At which strain along [11-20] under uniaxial stress does the density of CoIr (R-3m) come to 16.198 g/cm³, within 0.010 g/cm³? The question was answered with PBE calculations carried out in VASP. Runs are available at -0.8, 0, +0.8 and +1.6 % and at no other settings, which means the setting in question can only be one of these.

At 0 %, the first value obtained is 16.139 g/cm³. It is known that stretching a crystal usually lowers its density. With the current value too low, this pointed the search toward -0.8 %, and the run there gave 16.205 g/cm³. This satisfies the tolerance, and the search is complete. Between the runs, a value of exactly 16.198 g/cm³ would correspond to about -0.715 %.